# Finding a target maximum zone-centre phonon frequency without LO shift among crystals of space group P4mm

Among 13 crystals of space group P4mm, one with a maximum zone-centre phonon frequency without LO shift of 430.0 cm⁻¹ (tolerance 20.0 cm⁻¹) is wanted. Candidates are calculated singly with rev-vdW-DF2 in VASP. The volume per atom of each candidate is known from earlier calculations:

| candidate | volume per atom (Å³) |
|---|---|
| ZnSnTe2 | 30.735 |
| PbZrO3 | 14.664 |
| Fe2SeS | 17.008 |
| LiPO2 | 11.076 |
| SnPbO3 | 13.986 |
| MgTiSe3 | 28.492 |
| CdPbO2 | 17.837 |
| LiBiO2 | 14.117 |
| MgTiO3 | 12.460 |
| MgSnS2 | 24.411 |
| SnPbO2 | 18.980 |
| GeSnS2 | 23.204 |
| PtGeO2 | 13.945 |

Among crystals of space group P4mm, a larger volume per atom has mostly gone with a lower maximum zone-centre phonon frequency without LO shift in earlier results. The search uses this to pick candidates.

1. The first candidate is MgSnS2, with a maximum zone-centre phonon frequency without LO shift of 366.1 cm⁻¹.
2. Since the value is too low, we choose SnPbO2, whose volume per atom is smaller at 18.980 Å³. The result is 424.8 cm⁻¹.

It is the crystal that was looked for, found after two runs.